The target is a density of 4.07 g/cm³ for Si2GeN4 (Pm), within 0.02 g/cm³. We calculate with SevenNet-0 in SevenNet to locate the pressure that gives it. Runs are available at 0, 5, 10 and 20 GPa and at no other setting.

At 0 GPa, the first calculation yields 3.90 g/cm³. It is known that pressure raises the density. As the present result is too low, the search continues with 10 GPa and finds 4.07 g/cm³. That meets the target of 4.07 g/cm³ within the tolerance, and the search stops after two runs.